### Finding the strain along [11-20] under uniaxial stress that gives SiGe3 (P3m1) a chosen volume per atom

Calculations with PBEsol in GPAW are used to find at which strain along [11-20] under uniaxial stress the volume per atom of SiGe3 (P3m1) equals 22.49 Å³, within 0.02 Å³. Calculations are available only at 0, +1.2, +2.4 and +3.6 %.

Starting at +1.2 %, the result is 22.32 Å³. The value found up to this point is too low. Stretching a crystal usually gives it more volume, so the search moves to +3.6 %, where the result is 22.63 Å³. By a linear estimate from the last two runs, the target lies at about +2.5 %. The closest setting that can be used is +2.4 %, and it gives 22.48 Å³. That is within the tolerance: +2.4 % gives 22.48 Å³. In all, three runs were needed.